Among 13 chlorine-doped crystals, a crystal is sought whose substitution energy is 2.13 eV, within 0.20 eV. Each candidate is calculated in turn with PBE, using the unnamed code. Earlier calculations give the distance to the site's neighbours of each candidate, listed below.

| candidate | crystal structure | defect | mean distance to neighbours (Å) |
|---|---|---|---|
| ZrHfAl4C5 | R3m | Cl-doped, cell of 33 atoms | 2.688 |
| Ti3WO8 | Cmmm | Cl-doped, cell of 24 atoms | 2.423 |
| TiSeS | – | Cl-doped, sheet, cell of 36 atoms | 2.590 |
| Mg3AlGaO6 | R3m | Cl-doped, cell of 44 atoms | 2.215 |
| Zr6CN3 | R3 | Cl-doped, cell of 40 atoms | 2.490 |
| Zn3SeS2 | P3m1 | Cl-doped, cell of 48 atoms | 2.582 |
| MnCd2S3 | P3m1 | Cl-doped, cell of 24 atoms | 2.735 |
| MgZnSeS | P3m1 | Cl-doped, cell of 48 atoms | 2.658 |
| Zn3CdSeS3 | Cm | Cl-doped, +1.6% biaxial strain in the (001) plane, cell of 32 atoms | 2.734 |
| SrCa2Cu3O6 | Cmmm | Cl-doped, cell of 24 atoms | 2.215 |
| HfTiSbP | P6_3mc | Cl-doped, cell of 32 atoms | 2.622 |
| TiNbInC | P-6m2 | Cl-doped, cell of 32 atoms | 2.347 |
| TaNO | P2_1/c | Cl-doped, cell of 24 atoms | 2.376 |

Within chlorine-doped crystals, earlier data show that crystals with a larger distance to the site's neighbours mostly have a lower substitution energy. This is used to direct the search.

The calculation for Cl-doped TiNbInC, the first candidate, gives a substitution energy of 2.82 eV. The value lies above the target. The next candidate has a larger distance to the site's neighbours: Cl-doped Ti3WO8, at 2.423 Å, which gives 3.44 eV. With Cl-doped Ti3WO8, the value moved the wrong way, despite the guide. The distance to the site's neighbours does not account for everything, and further candidates are calculated. Since the result is too high, Cl-doped Zr6CN3 is chosen next for its larger distance to the site's neighbours of 2.490 Å. The result is 2.24 eV. This matches the target of 2.13 eV within the tolerance, so the search is complete.